## Control of the maximum gap near the Fermi level of Sc2SiGeO7 (Cm) by share of O replaced by N

This search seeks the share of O replaced by N at which the maximum gap near the Fermi level of Sc2SiGeO7 (Cm) equals 2.668 eV within 0.040 eV, computed with PBEsol in Quantum ESPRESSO. Calculations are available only at 0, 4.76, 7.14 and 14.29 %.

The run at 7.14 % returns 2.744 eV. Since the result is too high and a single run fixes no direction, 4.76 % is tried next and gives 2.781 eV. The linear estimate is about 12.0 %. Its nearest available setting, 14.29 %, returns 2.647 eV. With this result within tolerance, the search for 2.668 eV ends.